Searching crystals that contain gallium for a wanted effective hole mass

The task is to pick, from 11 crystals that contain gallium, one with an effective hole mass of 0.20 mₑ, allowing 0.01 mₑ either way. The effective hole mass of each candidate is calculated with WC in SIESTA 5.4.2, one at a time. The structures themselves come from an earlier relaxation with PBEsol, not from the method used for the properties.

Before starting, it helps to look at the band gap of the candidates, which earlier calculations have already provided.

| candidate | structure | band gap (eV) |
|---|---|---|
| Ga3InP4 | P-43m | 1.3 |
| GaAlP2 | P-4m2 | 1.4 |
| GaIn3P4 | P-43m | 0.9 |
| Ga5As4P | R3m | 0.7 |
| GaInP2 | P-4m2 | 1.0 |
| GaAlP2 | P3m1 | 1.4 |
| SrLaGaO4 | I4mm | 3.3 |
| GaP | zinc blende | 1.5 |
| Al2Ga2SbAs3 | Fmm2 | 0.7 |
| Al2Ga3Sb3As2 | Imm2 | 0.3 |
| Sc2GaN3 | I4/mmm | 0.3 |

To choose among the candidates, we relied on a trend seen in earlier results for crystals that contain gallium: a larger band gap mostly goes with a larger effective hole mass.

We begin the search with Ga5As4P and obtain an effective hole mass of 0.10 mₑ. This is too low, so we next take a crystal with a larger band gap: GaIn3P4, whose band gap is 0.9 eV. It gives 0.16 mₑ. A straight line through the last two results puts the target at a band gap of about 1.0 eV. Of the candidates left, GaInP2 comes nearest, with 1.0 eV, and it gives 0.17 mₑ. That is too low. The next candidate should have a larger band gap, so we choose GaAlP2 (P-4m2), with 1.4 eV, and obtain 0.28 mₑ. A linear estimate from the last two results points to a band gap of roughly 1.1 eV. Among the crystals not yet calculated, Ga3InP4 is nearest at 1.3 eV, and we obtain 0.20 mₑ. This crystal fulfils the target of 0.20 mₑ. It is the one we were looking for, found after five runs.